Among 9 phosphorus-doped crystals that contain arsenic, we seek one whose gap between filled and empty levels is 1.021 eV within 0.040 eV, calculating candidates one by one with PBEsol in VASP.

The table below lists the distance to the site's neighbours of each candidate, taken from calculations carried out previously.

| candidate | crystal structure | defect | mean distance to neighbours (Å) |
|---|---|---|---|
| Al5GaAs6 | Pmm2 | P-doped, cell of 24 atoms | 2.387 |
| Ca4BiAs | I4mm | P-doped, cell of 30 atoms | 3.170 |
| SrIn2As2 | P6_3/mmc | P-doped, cell of 30 atoms | 2.637 |
| AlIn2As3 | I-4m2 | P-doped, cell of 30 atoms | 2.484 |
| GaAlAs2 | P-4m2 | P-doped, cell of 32 atoms | 2.384 |
| MgSiAs2 | I-42d | P-doped, cell of 32 atoms | 2.412 |
| Al2InAs3 | C222 | P-doped, cell of 24 atoms | 2.441 |
| Tl3AsS3 | R3m | P-doped, +1.6% biaxial strain in the (0001) plane, cell of 28 atoms | 2.123 |
| Ga2SbAs | P3m1 | P-doped, cell of 36 atoms | 2.421 |

Among phosphorus-doped crystals that contain arsenic, a larger distance to the site's neighbours has generally gone together with a smaller gap between filled and empty levels in earlier results. The search makes use of this.

The first candidate is P-doped Al5GaAs6, whose gap between filled and empty levels comes out at 1.308 eV.

As the result exceeds the target, the next candidate should have a larger distance to the site's neighbours. P-doped AlIn2As3, with 2.484 Å, yields 0.315 eV.

On a linear estimate from the last two results, the target corresponds to a distance to the site's neighbours of roughly 2.415 Å. The closest remaining candidate is P-doped MgSiAs2, at 2.412 Å, which yields 1.046 eV.

This is the crystal that was sought, and the search ends after three runs.